Among 8 crystals that contain gallium, the one with a minimum direct gap of 0.45 eV, within 0.10 eV, was sought by calculating one candidate after another with PBE in GPAW. The geometries were taken from an earlier relaxation with PBEsol. The candidates are listed below together with their mean atomic mass, known in advance.

```
candidate   structure  mean atomic mass (u)
GaIn2AsP2       I-4m2                  72.7
GaInS3            R32                  56.1
Ga2InAs3       C222_1                  79.8
Rb3GaO3          C2/m                  53.4
GaB4P5             Cm                  26.8
Al2Ga2Sb3P       Amm2                  73.7
GaAl3N4          C2/m                  25.8
Al3GaP4         P-43m                  34.3
```

Since earlier results for crystals that contain gallium mostly pair a higher mean atomic mass with a smaller minimum direct gap, candidates were chosen with this in mind.

1. The first candidate is GaInS3, whose minimum direct gap comes out as 0.68 eV.
2. To bring the value down, the search moves to a higher mean atomic mass and takes GaIn2AsP2 (72.7 u), which gives 0.48 eV.

This is the crystal that was sought, and the search ends here.